To find which of 10 crystals of space group P1 reaches a band gap of 2.836 eV to within 0.090 eV, candidates were calculated in turn using WC as implemented in SIESTA 5.4.2. The table below lists the candidates together with their formation energy, taken from earlier calculations.

| candidate | formation energy (eV/atom) |
|---|---|
| ZnCd2HgS4 | -0.6729 |
| MgHgSi2S5O | -0.8964 |
| Ba4SeS7 | -1.6191 |
| TaNbGeSe | -0.4380 |
| Li3AlGa2SO5 | -2.0474 |
| KNaGa2O4 | -1.9465 |
| ScInSiGeO7 | -2.4920 |
| Li3AlGa2S3O3 | -1.6384 |
| Zn4Si2GeSnN8 | -0.6453 |
| Ba4Se3S5 | -1.5752 |

In earlier results for crystals of space group P1, the band gap mostly falls as the formation energy rises, and this relation guided which candidate came next.

For TaNbGeSe, the first crystal calculated, the band gap is 0.000 eV.

This is too low, so a crystal with a lower formation energy is taken next: Li3AlGa2SO5, with a formation energy of -2.0474 eV/atom. It gives 2.938 eV.

A straight line through the last two results puts the target at a formation energy of about -1.9915 eV/atom. Of the remaining candidates, KNaGa2O4 comes closest with -1.9465 eV/atom, and it gives 2.884 eV.

Its result meets the target of 2.836 eV within the tolerance, which identifies it as the crystal sought.